Mean nearest-neighbour distance of Ni2Pd (P6_3/mmc) as a function of pressure

We search for the pressure that brings the mean nearest-neighbour distance of Ni2Pd (P6_3/mmc) to 2.414 Å within 0.002 Å, using PET-OMat-S in UPET 0.3.1. We can run calculations only at 0, 2.5, 5 and 7.5 GPa.

Starting at 0 GPa, the result is 2.447 Å. The current result is too high, and pressure usually brings the atoms closer together. The search therefore tries 2.5 GPa next and obtains 2.436 Å.

The straight line through the two latest runs hits the target at about 7.5 GPa. We take 7.5 GPa, the nearest setting, and obtain 2.415 Å. That meets the target of 2.414 Å within the tolerance, and the search stops.